Target: an elastic constant C12 of 75.95 GPa within 4.00 GPa, among 11 crystals of space group P3m1. Each candidate is calculated in turn with GFN1-xTB in tblite.

Values of mean nearest-neighbour distance for the candidates, taken from earlier calculations:

```
candidate,mean nearest-neighbour distance (Å)
Ge7Pb,2.53
Ge7Sn,2.51
Si7Ge2Sn7,2.55
W2Mo2TeS7,2.45
TaSi3Ge3C,2.24
SiC7,1.58
Si2SnC5,1.73
Al3As2P,2.39
Ge5Sn2C,2.38
ZrWSe3S,2.56
AlGaIn4P6,2.49
```

Earlier results for crystals of space group P3m1 show that a larger mean nearest-neighbour distance mostly goes with a lower elastic constant C12. This guides the choice among the candidates. The search starts with Al3As2P, whose elastic constant C12 comes out as 47.85 GPa. Too low. Next is TaSi3Ge3C, whose mean nearest-neighbour distance is smaller at 2.24 Å, giving 73.38 GPa. The value falls inside the tolerance, so the search stops with this crystal.